Among 12 crystals that contain bismuth, I looked for one with an elastic constant C13 of 20.80 GPa (within 2.00 GPa), calculating the candidates one after another with PBEsol in VASP 6.6.1. Here are the values of volume per atom for the candidates, all from earlier calculations:

| candidate | structure | volume per atom (Å³) |
|---|---|---|
| Ca2BiCl | P3m1 | 34.192 |
| Cu3Bi2 | P-3m1 | 19.681 |
| Al3GaBiAs3 | R3m | 24.938 |
| CoBi | NiAs type | 18.041 |
| Li3BiO4 | I-42m | 11.936 |
| Bi2SO2 | I4/mmm | 17.369 |
| Al4Bi2SbAs | P-4m2 | 28.808 |
| ScGaBi2O6 | R-3 | 12.668 |
| K2Be2BiAs | P-6m2 | 25.628 |
| GaBi | wurtzite | 31.639 |
| Cu2SnBi | P-6m2 | 19.658 |
| TlBiSe2 | R-3m | 28.784 |

Earlier results for crystals that contain bismuth show that those with a larger volume per atom mostly have a lower elastic constant C13, which helps guide the choice of the next candidate. The first candidate is Al4Bi2SbAs, and its elastic constant C13 comes out at 39.13 GPa. The result is too high, so a crystal whose volume per atom is larger comes next. That is Ca2BiCl (34.192 Å³), which gives 19.31 GPa. This crystal fits the requirement, so no further candidates need to be checked.